This search looks among 13 crystals that contain gallium for one whose band gap equals 0.933 eV, within 0.040 eV. Candidates are calculated one after the other with PBE+D3(BJ) in SIESTA.

The following table gives the volume per atom of the candidates, as obtained in earlier calculations.

```
candidate      structure  volume per atom (Å³)
GaInSe2           Pmn2_1                  27.5
SrGaSiH             P3m1                  18.4
AlGaIn2Sb2As2       Pmm2                  29.1
Al2Ga2As3N            Cm                  19.8
Ga4As3P               Pm                  22.7
GaIn3As4           P-43m                  27.6
Ga2AsP              P3m1                  21.9
Zn3AlGaN4             Cc                  14.2
Ga3As2N            I-4m2                  19.0
AlGaIn2Se6         P-6m2                  25.0
ZnGa2Se4           I-42m                  24.1
GaN             wurtzite                  11.7
GaInAs2              R3m                  26.2
```

For crystals that contain gallium, earlier results indicate that the band gap is mostly smaller where the volume per atom is larger. The search uses this to decide which candidate to try.

1. For the first candidate, Al2Ga2As3N, the calculation gives 0.000 eV.
2. Because the value is too low, the search turns to Zn3AlGaN4, which has a smaller volume per atom (14.2 Å³). The calculation gives 0.938 eV.

With this result inside the tolerance, the crystal is identified, and the workflow stops after two runs.